Candidates are calculated one after another until one has a volume per atom of 21.51 Å³, within 0.50 Å³. The pool holds 11 crystals that contain hafnium. The method is PET-OMat-S+D3(BJ) in UPET. The candidates and their known mean atomic masses are listed below.

| candidate | mean atomic mass (u) |
|---|---|
| Hf3TiO8 (Immm) | 59 |
| HfSnSe4 (I-4) | 102 |
| Hf2TiSnS8 (Cm) | 65 |
| HfGeSn3Se5S5 (P3m1) | 77 |
| ZrHf2S6 (R-3) | 71 |
| ZrHfSnSe6 (P312) | 96 |
| Hf2Se3S (C2/m) | 104 |
| ZrHf3Se4S4 (P3m1) | 89 |
| HfSn2SeS5 (Cm) | 73 |
| Hf3Si3P8 (C2) | 62 |
| HfSi2Ge3N8 (Pm) | 40 |

Earlier results for crystals that contain hafnium show a trend. Those with a higher mean atomic mass mostly have a larger volume per atom. This guides the choice of candidate.

The first candidate is HfSi2Ge3N8. Its volume per atom comes out as 12.51 Å³. The value is too low. The search moves to a higher mean atomic mass. For HfSn2SeS5, with 73 u, the result is 22.95 Å³. The value is too high. The search moves to a lower mean atomic mass. For Hf2TiSnS8, with 65 u, the result is 21.10 Å³. With this result the search is complete after three runs. This crystal is the answer.